### Finding the pressure at which TiNb (R-3m) reaches a chosen Fermi velocity

This part asks at which pressure the Fermi velocity of TiNb (R-3m) comes to 4.032 ×10⁵ m/s, with a tolerance of 0.010 ×10⁵ m/s. To answer this, calculations were run with PBE in CP2K. Calculations can only be carried out at the following settings: 0, 2.5, 5 and 10 GPa.

Starting at 0 GPa, the calculated value is 3.962 ×10⁵ m/s. Since the first result was too low and it came from the setting at the very end of the range, the search had to move in the only direction left. This led to 5 GPa, which gave 4.091 ×10⁵ m/s. A linear estimate from the last two runs gives about 2.7 GPa. The next run is therefore made at 2.5 GPa, the nearest available setting, and gives 4.028 ×10⁵ m/s. This result is close enough to the target of 4.032 ×10⁵ m/s, and the search stops after three runs.

All of these runs are collected in the following table, in the order they were carried out.

<table>
<tr><th>pressure (GPa)</th><th>mean Fermi velocity (×10⁵ m/s)</th></tr>
<tr><td>0</td><td>3.962</td></tr>
<tr><td>5</td><td>4.091</td></tr>
<tr><td>2.5</td><td>4.028</td></tr>
</table>